To find the biaxial strain in the (001) plane at which the density of V5P4Br4 (Cm) is 4.808 g/cm³, within 0.010 g/cm³, I ran a series of calculations with PBE in Quantum ESPRESSO. Bear in mind that the calculations can be set up at -1, 0, +1 and +2 % and at no other settings.

To begin with I tried +1 %, which gave 4.658 g/cm³. Since the value was too low and stretching a crystal usually lowers its density, the sensible next step was 0 %. It gave 4.730 g/cm³.

From a linear estimate based on the last two runs, the target should lie near -1.1 %, so I went to the nearest available setting, -1 %, and got 4.805 g/cm³. Since this lies within the tolerance, the search was complete after three runs.